Out of 13 crystals of space group P2, which one has a mean nearest-neighbour distance of 1.7729 Å (within 0.0300 Å)? To find out, we calculated the mean nearest-neighbour distance for the candidates one after the other, using PBE in VASP. The known mean atomic mass values of the candidates are these:

| candidate | mean atomic mass (u) |
|---|---|
| CdHgTeS | 118 |
| ZrHfTiWSi8 | 61 |
| Hf2SiSnO8 | 53 |
| ZrHfTiGeO8 | 43 |
| LaTa2AlO8 | 55 |
| HfSn3O8 | 55 |
| AlGa5SbAs5 | 73 |
| LaYNb2O8 | 45 |
| NbVMoSi6 | 45 |
| GeSnO4 | 43 |
| Ag2Si2O5 | 39 |
| MgZnTe2O8 | 39 |
| ZnCdW2O8 | 56 |

Earlier results for crystals of space group P2 show that those with a higher mean atomic mass mostly have a larger mean nearest-neighbour distance. We used this to guide which candidate to try.

1. The first candidate is LaTa2AlO8, and its mean nearest-neighbour distance comes out as 1.9656 Å.
2. This is higher than we want, so we went to ZrHfTiGeO8, whose mean atomic mass of 43 u is lower. We get 1.9456 Å.
3. The value is above the target, so we picked Ag2Si2O5, which has a lower mean atomic mass (39 u). Its result is 1.7906 Å.

So this is the crystal we were looking for.